This section asks which biaxial strain in the (001) plane gives HgCdSe2 (P-4m2) an in-plane stress of 0.22 GPa, within 0.03 GPa. Each run is a SevenNet-l3i5+D3(BJ) calculation in SevenNet 0.13.0. Runs are only possible at the following settings: -1, -0.5, +0.5 and +1 %.

Our first run is at +1 % and gives 0.31 GPa. So far the value is too high. Since more stretching needs more tensile stress, the next run moves to the side that this points to, with -0.5 %, and gives -0.16 GPa. A straight line through the last two runs reaches the target at about +0.71 %. The nearest available setting is +0.5 %, which gives 0.16 GPa. Between +0.5 % and +1 %, which sit next to each other among the available settings, the result crosses the target of 0.22 GPa. Neither one falls within the tolerance, though, so the search stops without a match. +0.5 % comes closest with 0.16 GPa, and a straight line between the two would hit the target near +0.70 %.